This brief looks among 10 crystals that contain gold for one with a transverse speed of sound of 1.080 km/s, with a tolerance of 0.030 km/s. Runs use MACE-MPA-0+D3(BJ) in MACE, one candidate at a time.

For each candidate, the volume per atom is already known from earlier calculations:

```
candidate   structure  volume per atom (Å³)
KLaAu4O8          I-4                14.308
LaAlAu2O4        C2/m                14.553
CsLaAu4O8         I-4                15.155
NbAu3Se4        P-43m                25.926
AuSbO4           C2/c                16.917
In2CuAuO4        C2/m                14.592
Au2HgSiTe4      I-42m                30.526
LiAuO          I4/mmm                13.130
Rb3AuO2          R-3c                24.972
NbAu3Te3Se        R3m                27.355
```

I rely on a trend from earlier results for crystals that contain gold: those whose volume per atom is larger mostly have a transverse speed of sound that is lower.

The search begins with LaAlAu2O4, with a transverse speed of sound of 2.027 km/s. Too high. I pick Au2HgSiTe4, with a larger volume per atom of 30.526 Å³, and get 1.061 km/s. Au2HgSiTe4 gives 1.061 km/s, close enough to 1.080 km/s. That took two runs in all.